Finding the thickness of a film with (110) faces that gives HgSe (zinc blende) a chosen minimum direct gap

Using PBE+D3(BJ) in GPAW, we look for the thickness of a film with (110) faces that brings the minimum direct gap of HgSe (zinc blende) to 0.617 eV, within 0.030 eV. The structures used here come from an earlier relaxation with PBE, not with the method of the present calculations. The set of allowed settings is limited to 4.4, 6.6, 8.9 and 11.1 Å.

We start at 11.1 Å. This gives 0.360 eV. The first run was made at an extreme setting, and the result was below the target. This leaves settings on one side only. We therefore try 6.6 Å next and obtain 0.707 eV.

The target lies between the results at 6.6 Å and 11.1 Å, so the next run is at 8.9 Å, between the two. It gives 0.629 eV. That is close enough to 0.617 eV, and no further runs are needed.